Starting from 11 gallium-doped crystals that contain silicon, candidates were calculated one by one with PBE in VASP to find one with a substitution energy of 0.329 eV, within 0.040 eV.

The table below lists the change in volume per atom of the candidates, taken from earlier calculations.

```json
[
  {"candidate": "Si3Ge7", "crystal structure": "R3m", "defect": "Ga-doped, cell of 30 atoms", "change in volume (%)": 0.5},
  {"candidate": "CoSi", "crystal structure": "P2_13", "defect": "Ga-doped, cell of 32 atoms", "change in volume (%)": 1.0},
  {"candidate": "CoIr2Si6", "crystal structure": "P-3m1", "defect": "Ga-doped, cell of 36 atoms", "change in volume (%)": 0.1},
  {"candidate": "SrAl2Si2", "crystal structure": "P-3m1", "defect": "Ga-doped, cell of 30 atoms", "change in volume (%)": 0.0},
  {"candidate": "SiGeO4", "crystal structure": "Pnc2", "defect": "Ga-doped, cell of 24 atoms", "change in volume (%)": 1.3},
  {"candidate": "IrSi", "crystal structure": "Pnma", "defect": "Ga-doped, cell of 32 atoms", "change in volume (%)": 0.1},
  {"candidate": "Ni3Si", "crystal structure": "Cu3Au type", "defect": "Ga-doped, cell of 32 atoms", "change in volume (%)": 0.8},
  {"candidate": "Cr3Si", "crystal structure": "Pm-3n", "defect": "Ga-doped, cell of 32 atoms", "change in volume (%)": 0.7},
  {"candidate": "LiSi2N3", "crystal structure": "Cmc2_1", "defect": "Ga-doped, cell of 36 atoms", "change in volume (%)": 1.9},
  {"candidate": "Cu2HgSiSe4", "crystal structure": "I-4", "defect": "Ga-doped, cell of 32 atoms", "change in volume (%)": 0.6},
  {"candidate": "Si5GeC4", "crystal structure": "Cm", "defect": "Ga-doped, cell of 30 atoms", "change in volume (%)": 0.8}
]
```

For gallium-doped crystals that contain silicon, earlier results indicated that the substitution energy is mostly higher where the change in volume per atom is larger. This was used to pick candidates. The first candidate was Ga-doped Cr3Si, with a substitution energy of 1.225 eV. Since the value was too high, Ga-doped CoIr2Si6 was calculated next, as its change in volume per atom of 0.1 % was smaller. The result was 0.341 eV. The target of 0.329 eV was met by Ga-doped CoIr2Si6, at 0.341 eV, after two runs.